**Search over strain along [0001] under uniaxial stress for the target volume per atom of GdAlGa2O6 (R3)**

We looked for the strain along [0001] under uniaxial stress at which the volume per atom of GdAlGa2O6 (R3) comes to 10.635 Å³, allowing a tolerance of 0.010 Å³. Each run used MACE-MPA-0 in MACE. Calculations are available only at the following settings: -1.5, -0.75, 0, +0.75 and +1.5 %.

A first calculation at +0.75 % yields 10.714 Å³. The value so far is too high. Since stretching a crystal usually gives it more volume, the next setting to try is 0 %, which gives 10.664 Å³. From the last two runs, a linear estimate places the target at about -0.43 %. At -0.75 %, the closest available setting, the result is 10.615 Å³. Neither -0.75 % nor 0 % gives a result within the tolerance, although these two neighbours enclose the target of 10.635 Å³. A straight line between their results reaches the target near -0.44 %. The best available setting is -0.75 %, which gives 10.615 Å³.